The aim is to find, among 12 crystals of space group P4/mmm, one with a shear modulus of 67.5 GPa, give or take 4.0 GPa. Candidates are calculated one by one with PET-MAD-S 1.6 in UPET 0.3.1.

For every candidate, earlier calculations provide the mean nearest-neighbour distance, listed below.

| candidate | mean nearest-neighbour distance (Å) |
|---|---|
| CsRbMg2F6 | 2.2199 |
| Sc6GaBiC2 | 2.4309 |
| TiAl2Cu | 2.6204 |
| V2PC | 2.2502 |
| HfWCN | 2.2053 |
| CdSnTeS | 2.8842 |
| MgZn3Sb2S | 2.6411 |
| TiNbAl6 | 2.7088 |
| In2Ru | 2.7495 |
| HfTiN2 | 2.2038 |
| YSc2As3 | 2.7602 |
| AlTlBi2 | 3.2242 |

Earlier results for crystals of space group P4/mmm show that those with a larger mean nearest-neighbour distance mostly have a lower shear modulus, which helps guide the choice.

First up is MgZn3Sb2S, which gives 20.8 GPa. The result is below the target. Moving to a smaller mean nearest-neighbour distance, we try V2PC (2.2502 Å), which gives 102.0 GPa. A linear estimate from the last two results points to a mean nearest-neighbour distance of about 2.4163 Å. The closest remaining candidate is Sc6GaBiC2 (2.4309 Å), which gives 71.8 GPa. That is too high, so a crystal with a larger mean nearest-neighbour distance is next: TiAl2Cu, whose mean nearest-neighbour distance is 2.6204 Å. It gives 69.0 GPa. That is a match, which ends the search after four runs.